### Pressure needed for a chosen band gap in LiCl (wurtzite)

We look for the pressure at which LiCl (wurtzite) has a band gap of 7.30 eV, within 0.02 eV. The runs use HSE06@PBE in GPAW. Geometries were taken from an earlier relaxation with PBE. The available settings are 0, 1, 2, 3 and 4 GPa. No other settings can be run.

A first calculation at 3 GPa returns 7.52 eV.

Above target. With only one run the direction is unclear, so we test 1 GPa, which gives 7.31 eV. That is close enough to 7.30 eV. The search stops after two runs.